This report tracks a search for the share of Cr replaced by Co that brings the mean nearest-neighbour distance of CrSBr (single layer) to 2.302 Å within 0.007 Å, using PBE in SIESTA. Only the settings 0, 25, 50, 75 and 100 % are available for runs.

At 75 %, the first run gives 2.329 Å. The value is too high, but a single run cannot tell which way to move. At 100 % we get 2.306 Å. The target, 2.302 Å, is met within tolerance. Search complete.